Using PET-OMat-S in UPET, we calculate the volume per atom of NiPt3Si4 (Pm) at several values of the biaxial strain in the (001) plane until it reaches 14.695 Å³, within 0.020 Å³. Calculations are available only at 0, +1, +2 and +3 %, so the answer has to be chosen from among these settings.

We begin at 0 % and obtain 14.544 Å³.
We know that stretching a crystal usually gives it more volume. With the value so far too low, this tells us to continue with +1 %, and that run yields 14.692 Å³.
Since this lies within the tolerance of the target value, we stop here, having made two runs in total.